Goal: the share of Pb replaced by Ge at which the volume per atom of CdRh2Pb3 (Fmm2) reaches 16.8 Å³, within 0.3 Å³. Calculations with SevenNet-0 in SevenNet 0.13.0 answer this. The available settings are limited to 0, 33.3, 66.7 and 100 %.

We start at 66.7 % and obtain 18.7 Å³. The value is too high. With one run the direction is unknown, so we try 0 %, which gives 22.2 Å³.

The last step went the wrong way, so the next run is at 100 %, on the other side. It gives 17.0 Å³. This is close enough to the target, and the search ends after three runs.